How the thickness of a film with (001) faces controls the mean nearest-neighbour distance of HfC (rock salt)

For HfC (rock salt), where does the mean nearest-neighbour distance hit 2.2736 Å, to within 0.0010 Å, as we vary the thickness of a film with (001) faces? We find out with PBE in VASP 6.6.1. Keep in mind, though, that runs are possible at 4.7, 7, 9.3 and 11.6 Å and nowhere in between.

First we try 7 Å. That gives 2.2697 Å. That's below the target. Since one run can't tell us the direction, we add a run at 4.7 Å, which gives 2.2075 Å.

We stepped the wrong way there. Going to 9.3 Å, on the opposite side, gives 2.2731 Å. That is close enough, and with three runs made the search is finished.